Matching a wanted formation energy among crystals of space group I-4

Among 12 crystals of space group I-4, we search for one with a formation energy of −0.607 eV/atom, within 0.100 eV/atom, calculating each candidate in turn with MACE-MPA-0 in MACE 0.3.16.

The following table collects the volume per atom of each candidate, as known from earlier calculations.

```json
[
  {"candidate": "HfSnTe4", "volume per atom (Å³)": 39.57},
  {"candidate": "BaSrHfSnO6", "volume per atom (Å³)": 14.26},
  {"candidate": "GaInAu2S4", "volume per atom (Å³)": 23.24},
  {"candidate": "Ga4InP5", "volume per atom (Å³)": 22.01},
  {"candidate": "AlGaAg2Te4", "volume per atom (Å³)": 31.73},
  {"candidate": "Na2GaInS4", "volume per atom (Å³)": 25.50},
  {"candidate": "Sc2CuAgS4", "volume per atom (Å³)": 22.96},
  {"candidate": "ZnAlGaS4", "volume per atom (Å³)": 21.63},
  {"candidate": "In2CuAgS4", "volume per atom (Å³)": 23.57},
  {"candidate": "SrCaZrHfO6", "volume per atom (Å³)": 13.78},
  {"candidate": "MgZn4S5", "volume per atom (Å³)": 20.77},
  {"candidate": "AlGa4N5", "volume per atom (Å³)": 11.47}
]
```

The search draws on a trend in earlier results for crystals of space group I-4. Those with a larger volume per atom mostly show a higher formation energy.

We begin with SrCaZrHfO6, which gives −3.448 eV/atom.

The result falls short. The next candidate, AlGaAg2Te4, has a larger volume per atom of 31.73 Å³ and yields −0.357 eV/atom.

That is too high, so we pick a crystal with a smaller volume per atom: Na2GaInS4, with 25.50 Å³. It gives −0.926 eV/atom.

Here the trail runs out. To reach −0.607 eV/atom, the crystal should have a volume per atom between 25.50 Å³ and 31.73 Å³, judging by the results so far and the rule that steers the search. None of the remaining candidates lies in that range. The nearest result comes from AlGaAg2Te4, which reaches −0.357 eV/atom.